Task: among 16 crystals that contain zinc, find one with a mean nearest-neighbour distance of 2.78 Å (tolerance 0.04 Å). Method: PBEsol, in GPAW, one candidate per run. Candidates and their known mean atomic mass:

```json
[
  {"candidate": "Zn3Cd3SeS5", "structure": "Pmm2", "mean atomic mass (u)": 64.4},
  {"candidate": "Zn2TeS", "structure": "P3m1", "mean atomic mass (u)": 72.6},
  {"candidate": "LiZnPTe3Se", "structure": "P1", "mean atomic mass (u)": 80.7},
  {"candidate": "ZnSn2Pb3Se6", "structure": "P4mm", "mean atomic mass (u)": 116.5},
  {"candidate": "Zn2BeSeS2", "structure": "P3m1", "mean atomic mass (u)": 47.1},
  {"candidate": "ZnIn2Se4", "structure": "I-42m", "mean atomic mass (u)": 87.3},
  {"candidate": "ZnCd3Te4", "structure": "P-43m", "mean atomic mass (u)": 114.1},
  {"candidate": "ZnSnSeS", "structure": "P4/mmm", "mean atomic mass (u)": 73.8},
  {"candidate": "Zn2GePbO6", "structure": "R3", "mean atomic mass (u)": 50.7},
  {"candidate": "MgZnSeS", "structure": "P4/mmm", "mean atomic mass (u)": 50.2},
  {"candidate": "Mg4ZnCdAs4", "structure": "Pm", "mean atomic mass (u)": 57.5},
  {"candidate": "ZnSiO3", "structure": "Ibam", "mean atomic mass (u)": 28.3},
  {"candidate": "Na2ZnSiO4", "structure": "C222_1", "mean atomic mass (u)": 25.4},
  {"candidate": "ZnCuS2", "structure": "C2/m", "mean atomic mass (u)": 48.3},
  {"candidate": "MgZnBiI", "structure": "P3m1", "mean atomic mass (u)": 106.4},
  {"candidate": "Mg2Zn3O5", "structure": "Imm2", "mean atomic mass (u)": 32.5}
]
```

For crystals that contain zinc, earlier results indicate that mean atomic mass and mean nearest-neighbour distance mostly rise together: a higher mean atomic mass usually means a larger mean nearest-neighbour distance. The next candidate is picked on this basis.

Run 1, Zn2TeS: 2.40 Å. Too low. Next candidate, higher in mean atomic mass: MgZnBiI (106.4 u), with 2.74 Å. MgZnBiI meets the target with 2.74 Å, after two runs.